### Which of the crystals that contain antimony reaches a given mean nearest-neighbour distance

Among 11 crystals that contain antimony, we look for one with a mean nearest-neighbour distance of 1.9760 Å within 0.0200 Å, calculating the mean nearest-neighbour distance with optB86b-vdW in VASP 6.6.1 for one candidate at a time. We start from the known mean atomic mass of the candidates, listed below.

| candidate | mean atomic mass (u) |
|---|---|
| InSb (zinc blende) | 118.3 |
| BSbN2 (P-6m2) | 40.1 |
| MnCuSb (half-Heusler) | 80.1 |
| SnBiSbSe4 (R3m) | 109.3 |
| ScSb2S4I (P4/mmm) | 68.0 |
| AlSb (zinc blende) | 74.4 |
| AlGaInBiSb4 (I-4) | 113.4 |
| AuSb2 (fluorite) | 146.8 |
| SrNbSbS6 (P312) | 55.0 |
| AlGaSbP (P222_1) | 62.4 |
| AlInSbAs (P3m1) | 84.6 |

Earlier results for crystals that contain antimony show that those with a higher mean atomic mass mostly have a larger mean nearest-neighbour distance. This guides the choice of candidates. For the first candidate, AlSb, the calculation yields 2.6850 Å. This is too high, so we turn to a crystal with a lower mean atomic mass: BSbN2, with 40.1 u, which gives 1.9808 Å. This crystal meets the target of 1.9760 Å, and the search stops.